**Finding the biaxial strain in the (0001) plane that gives Sr3P2O8 (R-3m) a chosen effective hole mass**

In this part I wanted to find out at which biaxial strain in the (0001) plane the effective hole mass of Sr3P2O8 (R-3m) reaches 2.44 mₑ, within 0.01 mₑ. To answer this I ran calculations with mBJ in VASP 6.6.1. The crystal structures used here had already been relaxed with LDA. I could only run the calculations at -0.8, 0, +0.8 and +1.6 %.

My first run, at 0 %, gave 2.41 mₑ.

Since the result was too low and a single run did not show the direction, I ran a second calculation at +1.6 %, which gave 2.56 mₑ.

The target lay between the results at 0 % and +1.6 %, so I tried +0.8 %, which lies between them. It gave 2.44 mₑ.

Because this result is within the tolerance of the target, I did not need any further runs.